Selection of crystals of space group Pmm2 that contain phosphorus by bulk modulus

This entry searches 11 crystals of space group Pmm2 that contain phosphorus for a bulk modulus of 60.33 GPa, within 5.00 GPa. Each candidate is calculated in turn with SevenNet-l3i5 in SevenNet 0.13.0.

The table lists the formation energy of each candidate, taken from earlier calculations.

| candidate | formation energy (eV/atom) |
|---|---|
| Nb4AsP3 | −0.912 |
| Al4As3P | −0.541 |
| Ga4SbAsP2 | −0.304 |
| TaWMo2As2P2 | −0.493 |
| Mg3AsP | −0.578 |
| TaNb3As2P2 | −0.798 |
| Al3Ga3As2P4 | −0.497 |
| Al2In2Sb3P | −0.195 |
| In6Sb3AsP2 | −0.164 |
| In3Sb2P | −0.145 |
| In4SbAsP2 | −0.196 |

The choice is guided by earlier results for crystals of space group Pmm2 that contain phosphorus. In these, a higher formation energy mostly comes with a lower bulk modulus.

The first run is for TaNb3As2P2. Its bulk modulus is 184.91 GPa. Too high. In4SbAsP2 is chosen next for its higher formation energy of −0.196 eV/atom. The result is 46.80 GPa. A straight line through the last two results puts the target at a formation energy of about −0.255 eV/atom. Of the candidates left, Ga4SbAsP2 comes nearest, with −0.304 eV/atom. It gives 61.36 GPa. That is close enough to 60.33 GPa. This crystal is the one looked for.